How the biaxial strain in the (100) plane sets the strain normal to the plane of MgZn3O4 (I-42m)

To find the biaxial strain in the (100) plane for which the strain normal to the plane of MgZn3O4 (I-42m) equals 1.557 % within 0.200 %, we run a series of PBE calculations in VASP 6.6.1. Runs are only possible at the following settings: -1.5, -0.75, +0.75 and +1.5 %.

A first calculation at +0.75 % yields −1.121 %.

So far the value is too low. Since a crystal that is stretched in a plane usually gets thinner across it, the next run moves to the side that this points to, with −1.5 %, and gives 2.141 %.

A straight line through the last two runs reaches the target at about −1.10 %. The nearest available setting is −0.75 %, which gives 1.084 %.

This search finds no suitable setting. The closest result is 1.084 %, from −0.75 %, and it belongs to the neighbouring pair −1.5 % and −0.75 %, whose results lie on either side of the target of 1.557 % without either being within the tolerance. A straight line between them reaches the target at roughly −1.09 %.